**Tuning the minimum direct gap of Rb2GeSe3 (C2/m) by biaxial strain in the (001) plane**

For Rb2GeSe3 (C2/m), the biaxial strain in the (001) plane that gives a minimum direct gap of 2.10 eV, within 0.01 eV, is sought with LAK calculations in VASP 6.6.1. The geometries come from an earlier relaxation with PBEsol. Only the settings -1.5, 0, +1.5 and +3 % are available for runs.

The first run, at 0 %, gives 2.07 eV. One run cannot tell which way raises the value. A run at +3 % gives 2.12 eV. A straight line through the last two runs reaches the target at about +1.8 %. The nearest available setting, +1.5 %, gives 2.10 eV. That meets the target of 2.10 eV within tolerance. The search stops here, after three runs.